## Search over biaxial strain in its plane for a target electron affinity in CdPSe3 (single layer)

Goal: an electron affinity of 4.65 eV (within 0.03 eV) for CdPSe3 (single layer), reached by changing the biaxial strain in its plane. Calculations were done with LDA in Quantum ESPRESSO. Structure relaxation had been done in advance, with PBEsol. The possible settings were 0, +1, +2 and +4 %, and runs were restricted to these.

A first run was made at 0 % and gave 4.48 eV. After the first run at the end of the range gave too low a value, the only settings left were on one side of it. We ran +2 % next. The result was 4.78 eV. Drawing a straight line through the last two results put the target near +1.1 %. The closest setting we could use was +1 %. It gave 4.63 eV. This was close enough to 4.65 eV, which ended the search after three runs.

Below, the runs described so far are listed in the order they were carried out.

```
strain (%)	electron affinity (eV)
0	4.48
2	4.78
1	4.63
```